## ScAlN2 (P4/mmm): control of the mean nearest-neighbour distance by variation of the biaxial strain in the (100) plane

Runs at different values of the biaxial strain in the (100) plane were performed with SevenNet-l3i5 in SevenNet 0.13.0 in order to bring the mean nearest-neighbour distance of ScAlN2 (P4/mmm) to 2.1434 Å, within 0.0030 Å. Only the settings -2.4, -1.2, 0, +1.2 and +2.4 % could be sampled in the runs.

Starting at -2.4 %, the calculation yields 2.1184 Å. The last value was found to be too low. This points to the side of 0 %, because stretching a crystal usually moves its atoms apart, and a value of 2.1679 Å was obtained with that setting. Assuming a linear dependence between the last two points, the target would be reached at about -1.2 %. At -1.2 %, the nearest setting available, 2.1445 Å is obtained. This result meets the target within the tolerance. The search was accordingly concluded, three runs having been made in all.